## Searching crystals that contain nitrogen for a target mean nearest-neighbour distance

We want a crystal among 10 crystals that contain nitrogen whose mean nearest-neighbour distance is 1.9241 Å to within 0.0200 Å. Each candidate is calculated separately with PBE in Quantum ESPRESSO.

Known values of mean atomic mass for all candidates:

```
candidate   structure  mean atomic mass (u)
Zr2SeN         P4/mmm                  68.9
LuNbN2F2        P-4m2                  55.6
YScN2        I4_1/amd                  40.5
Y3Al3Ga2N8       P3m1                  37.4
Ta5WN3             Cm                 125.6
Ga3InN4            Pm                  47.5
GaBSbN3          P3m1                  40.7
GaAlN2         Pmn2_1                  31.2
NbMoCN         P4/mmm                  53.7
GaInN2             Cm                  53.1
```

Earlier results for crystals that contain nitrogen show that those with a higher mean atomic mass mostly have a larger mean nearest-neighbour distance. This guides the choice. NbMoCN is calculated first and gives 2.1779 Å. To bring the value down, the next choice has a lower mean atomic mass: Y3Al3Ga2N8, with 37.4 u, giving 1.9973 Å. The value is too high. Moving to a lower mean atomic mass, we take GaAlN2, whose mean atomic mass is 31.2 u, and obtain 1.9163 Å. This crystal is the one that was looked for, so the search ends after three runs.